Which biaxial strain in the (100) plane gives MnFePt6 (P4/mmm) a density of 18.305 g/cm³? A result within 0.030 g/cm³ counts as a hit. Runs are made with PBEsol in VASP. Settings in between cannot be run. The allowed settings are -1.6, -0.8, 0, +0.8 and +1.6 %.

We begin with 0 %. This gives 18.421 g/cm³. The last result was too high. The next step follows from the fact that stretching a crystal usually lowers its density. We therefore try +1.6 %. The run gives 18.178 g/cm³.

A linear estimate from the last two runs points to about +0.76 %. We take the nearest setting, +0.8 %. The result is 18.292 g/cm³. 18.292 g/cm³ at +0.8 % is within the tolerance. The search is complete after three runs.